For ZnReS4 (P2/m), the pressure is to be found at which the lattice parameter a comes to 4.6011 Å ± 0.0080 Å. Each setting is calculated with PBEsol in VASP 6.6.1. Calculations are available only at the following settings: 0, 3, 6, 9 and 12 GPa.

At 3 GPa, the starting point, the calculation gives 4.6753 Å. The present result is too high, and pressure usually shortens the lattice parameters. This points to 6 GPa as the next setting. There the value comes out at 4.6334 Å.

Assuming a straight-line dependence through the last two runs, the target would be met at about 8.3 GPa. At 9 GPa, the nearest available setting, the result is 4.5982 Å. The result lies close enough to the target of 4.6011 Å, and the search stops after three runs.